### Using strain along [110] under uniaxial stress to adjust the volume per atom of ThAl8Fe4 (I4/mmm)

The question is this. At which strain along [110] under uniaxial stress does the volume per atom of ThAl8Fe4 (I4/mmm) reach 15.069 Å³, within 0.009 Å³? We answer it with calculations using MACE-MPA-0 in MACE. The available settings are limited to -0.75, 0, +0.75 and +1.5 %. Other settings cannot be computed.

At 0 %, the starting point, the value comes out as 15.015 Å³. Here the result is too low. Since stretching a crystal usually gives it more volume, we can tell where to look rather than guess. The next run uses +0.75 %, and it yields 15.072 Å³. That is close enough to 15.069 Å³, and we can stop here.